The aim is to find the pressure giving GeBi2Te2S2 (I-4m2) a volume per atom of 25.765 Å³, accurate to 0.100 Å³. Each run is an LDA calculation in CP2K. The runs are restricted to 0, 2, 4, 6 and 8 GPa. No other settings can be used.

The first run, at 0 GPa, gives 28.632 Å³.

The current value is too high. It is known that pressure lowers the volume per atom, so 4 GPa is the sensible next step. The run at 4 GPa gives 26.800 Å³.

On a straight line through the two most recent points, the target would be met at about 6.3 GPa. The closest available setting, 6 GPa, gives 26.086 Å³.

Right direction, not far enough: the next run goes on to 8 GPa and gives 25.455 Å³.

The target of 25.765 Å³ sits between the values for the adjacent settings 6 GPa and 8 GPa, and neither lies within the tolerance. The search therefore stops with no setting found. The best of the two is 8 GPa, at 25.455 Å³, and linear interpolation suggests the target would be reached at about 7.0 GPa.